I wanted to know at which pressure the density of ZnPbSeS (P4/mmm) would come to 6.93 g/cm³, within 0.03 g/cm³. This was worked out with r2SCAN calculations in GPAW. Runs were possible only at the settings 0, 2, 4 and 6 GPa, so the calculations were limited to these values.

The first setting tried was 2 GPa, and the result was 7.13 g/cm³. At this point the value was too high. From physics, pressure raises the density. Following this, 0 GPa was run next and gave 6.92 g/cm³.

Since this lay within the tolerance, no further runs were needed, and two runs had been made in total. Interpolating between the runs, exactly 6.93 g/cm³ would have been reached at about 0.10 GPa.